For Zr2HfO6 (P-3m1), the aim is a lattice parameter a of 3.567 Å, within 0.002 Å. The question is what pressure gets there, and PBE calculations in the unnamed code answer it. Not every setting is open to calculation. Runs can be carried out at 0, 2.5, 5, 7.5 and 10 GPa only.

Starting at 0 GPa, the calculation gives 3.613 Å.

It is well established that pressure usually shortens the lattice parameters. Given that the current value is too high, 5 GPa is the natural next choice, and it yields 3.589 Å.

A linear estimate puts the target at about 9.6 GPa. With 10 GPa as the closest available setting, the calculation returns 3.567 Å.

That is within the tolerance, so the search ends after three runs.

The table below lists every run described above, in the order in which it was made.

| pressure (GPa) | a (Å) |
|---|---|
| 0 | 3.613 |
| 5 | 3.589 |
| 10 | 3.567 |